The question is which of 11 crystals that contain aluminium has a band gap of 6.11 eV, within 0.20 eV. The band gap is calculated one candidate at a time with AM05 in ABINIT 10.8.3. The atomic positions and cell shapes were taken from a prior PBEsol relaxation.

The known mean atomic mass of each candidate is given in the following table.

```
candidate,structure,mean atomic mass (u)
AlGa3Sb2P2,Pmm2,67.70
LiAlO2,R-3m,16.48
Al2GaP3,P3m1,36.10
Al5In2,I4/mmm,52.08
Al2GaSb3,P3m1,81.49
AlIn3N4,P3m1,53.43
Al2O3,R-3c,20.39
Al2AsP,R3m,39.96
AlInAsP,Pmm2,61.92
Al3GaO6,R3,24.67
Al2O3,I4/mmm,20.39
```

The choice of candidates follows a trend seen in earlier results for crystals that contain aluminium. In these, a higher mean atomic mass usually comes with a smaller band gap.

The search begins with Al3GaO6, which gives a band gap of 4.83 eV. The result falls short of the target. So we choose LiAlO2, whose mean atomic mass is lower at 16.48 u. Its result is 6.40 eV. The value is above the target. The next candidate needs a higher mean atomic mass. Al2O3 (R-3c) has 20.39 u and gives 6.10 eV. This crystal meets the requirement. The search ends after three runs.